At what biaxial strain in the (001) plane does the strain normal to the plane of Ba4Zr3SnO12 (P4/mmm) reach −1.13 %, within 0.10 %? Calculations with MACE-MPA-0 in MACE answer this. The choice of settings is fixed. Calculations can be done at -2, -1, +1 and +2 %, and at no other values.

First try: −1 %. This gives 0.61 %. Here the result is too high. It is known that a crystal that is stretched in a plane usually gets thinner across it. Following this, we try +1 %. It yields −0.57 %.

Draw a straight line through the last two results. It hits the target at about +1.9 %. We run the nearest setting, +2 %, and get −1.10 %. It meets the tolerance. In total the search took three runs.